A target mean nearest-neighbour distance for Ga2In2Se3S (P3m1) and the biaxial strain in the (0001) plane that yields it

At which biaxial strain in the (0001) plane does the mean nearest-neighbour distance of Ga2In2Se3S (P3m1) reach 2.497 Å, within 0.001 Å? We answer this with calculations using LDA in CP2K 2026.2. The runs are limited to -1.5, -1, -0.5 and 0 %.

We start at -0.5 %. The result is 2.506 Å. The last result was too high. The next step follows from the fact that stretching a crystal usually moves its atoms apart. We therefore try -1 %. The run gives 2.501 Å. A linear estimate from the last two runs points to about -1.40 %. We take the nearest setting, -1.5 %. The result is 2.497 Å. This value is close enough to the target. No further runs are needed.